# Finding the right biaxial strain in the (001) plane for a chosen density in SiGeSn2 (Pmm2)

At which biaxial strain in the (001) plane does the density of SiGeSn2 (Pmm2) reach 5.02 g/cm³, within 0.01 g/cm³? Calculations with GFN1-xTB in tblite 0.8.0 can answer this. Runs were possible at a fixed set of settings only. These were -2, -1, 0, +1 and +2 %.

A first calculation at 0 % gives 5.08 g/cm³.

The current value is too high. Here the physics helps, since stretching a crystal usually lowers its density. The next setting is therefore +2 %. It gives 5.02 g/cm³.

The value is within the tolerance. No further runs are needed.